The aim here is a volume per atom of 24.18 Å³ for Al5SbAs4 (I-4m2), to within 0.02 Å³, by adjusting the biaxial strain in the (001) plane. Each trial is a calculation with PET-MAD-S 1.6 in UPET. Only the following settings can be computed: -1, -0.5, 0, +0.5 and +1 %.

We begin at -1 %, which gives 23.92 Å³.

With the current result too low, physics offers a clear hint: stretching a crystal usually gives it more volume. Following that hint, the search moves to 0 %, which gives 24.17 Å³.

The value now falls within the accepted range around the target, so the search is complete after two runs.